We search 13 crystals of the CsCl type for a Fermi velocity of 13.8 ×10⁵ m/s. The tolerance is 0.4 ×10⁵ m/s. Candidates are calculated one after the other with r2SCAN+D3(BJ) in GPAW. The table lists the mean nearest-neighbour distance of each candidate, taken from earlier calculations.

```json
[
  {"candidate": "MgAg", "mean nearest-neighbour distance (Å)": 2.836},
  {"candidate": "ZnAg", "mean nearest-neighbour distance (Å)": 2.703},
  {"candidate": "HgI", "mean nearest-neighbour distance (Å)": 3.404},
  {"candidate": "MgAu", "mean nearest-neighbour distance (Å)": 2.815},
  {"candidate": "HgCl", "mean nearest-neighbour distance (Å)": 3.100},
  {"candidate": "SrTl", "mean nearest-neighbour distance (Å)": 3.492},
  {"candidate": "SrMg", "mean nearest-neighbour distance (Å)": 3.609},
  {"candidate": "SrIn", "mean nearest-neighbour distance (Å)": 3.484},
  {"candidate": "MgCu", "mean nearest-neighbour distance (Å)": 2.679},
  {"candidate": "LiHg", "mean nearest-neighbour distance (Å)": 2.837},
  {"candidate": "PbS", "mean nearest-neighbour distance (Å)": 3.124},
  {"candidate": "LiIn", "mean nearest-neighbour distance (Å)": 2.889},
  {"candidate": "SrCd", "mean nearest-neighbour distance (Å)": 3.467}
]
```

Earlier results for crystals of the CsCl type show that a larger mean nearest-neighbour distance mostly goes with a lower Fermi velocity. This guides the choice.

First, HgI: the Fermi velocity is 8.6 ×10⁵ m/s. Since the value is too low, we try LiIn. Its mean nearest-neighbour distance of 2.889 Å is smaller. The result is 13.1 ×10⁵ m/s. The last two results suggest, by a linear estimate, a mean nearest-neighbour distance of about 2.809 Å. MgAu is closest among those left, at 2.815 Å. It yields 14.1 ×10⁵ m/s. This is the crystal sought. In total, three runs were made.